# Crystals that contain arsenic screened for a wanted density

This section identifies which of 13 crystals that contain arsenic has a density of 4.872 g/cm³, within 0.100 g/cm³. We calculated candidates one by one with PET-MAD-S 1.6 in UPET.

Below, the candidates are listed with their known mean atomic mass.

| candidate | structure | mean atomic mass (u) |
|---|---|---|
| Al2AsP | P-6m2 | 39.96 |
| GaInBiAs | P-4m2 | 117.11 |
| SrCaAsBr | P4/mmm | 70.63 |
| TaNbAs2P2 | Cm | 80.94 |
| Al2In3Sb4As | Cm | 96.04 |
| Mg2ZnAs2P4 | P-42m | 43.08 |
| ZnSiSbAs | R3m | 72.54 |
| Be2Pb2As3P | R3m | 86.02 |
| Al3AsP2 | Imm2 | 36.30 |
| AlInAs2 | F-43m | 72.91 |
| SrCuAs | P6_3/mmc | 75.36 |
| Al2InAs2P | Imm2 | 58.27 |
| Li3AsO4 | Pmn2_1 | 19.97 |

Among crystals that contain arsenic, a higher mean atomic mass mostly goes with a higher density, according to earlier results. This trend guided the search.

1. The first calculation, for Mg2ZnAs2P4, gives 3.359 g/cm³.
2. The result falls short of the target. SrCaAsBr, with its higher mean atomic mass of 70.63 u, gives 3.988 g/cm³.
3. The linear estimate for the mean atomic mass is 109.35 u. Among those left, GaInBiAs is closest, at 117.11 u. Its value is 6.451 g/cm³.
4. A straight line through the last two results puts the target at a mean atomic mass of about 87.31 u. Of the remaining candidates, Be2Pb2As3P comes nearest (86.02 u). It gives 6.165 g/cm³.
5. The value is too high. The next candidate, ZnSiSbAs, has a lower mean atomic mass of 72.54 u and gives 4.879 g/cm³.

It is therefore the crystal we were looking for. The search took five runs.